We search 11 crystals that contain sulfur for a maximum zone-centre phonon frequency without LO shift of 240.6 cm⁻¹, with a tolerance of 9.0 cm⁻¹, calculating one candidate at a time with LDA in CP2K 2026.2. Each candidate is listed below together with its mean atomic mass, which is known in advance.

| candidate | structure | mean atomic mass (u) |
|---|---|---|
| AlGaS3 | R32 | 38.58 |
| MnCoS | half-Heusler | 48.64 |
| CdSiS2 | P-6m2 | 51.15 |
| Bi2TeSeS | R3m | 131.32 |
| Ga2Te2S | R3m | 85.34 |
| Bi2Te2S | R3m | 141.04 |
| TiSnSe2S2 | P2/m | 64.77 |
| CdSn2PbS4 | C2/m | 85.66 |
| CuSnS2 | P4mm | 61.59 |
| Hg4Se3S | Cm | 133.92 |
| MoSeS | P6_3mc | 68.99 |

For crystals that contain sulfur, previous calculations suggest that as the mean atomic mass rises, the maximum zone-centre phonon frequency without LO shift tends to fall. We choose the next candidate on that basis.

1. We start with AlGaS3. Its maximum zone-centre phonon frequency without LO shift is calculated to be 404.2 cm⁻¹.
2. Too high. A higher mean atomic mass should help, so CdSn2PbS4 is next, with a mean atomic mass of 85.66 u. It gives 240.6 cm⁻¹.

That is within the tolerance, so the search ends here after two runs.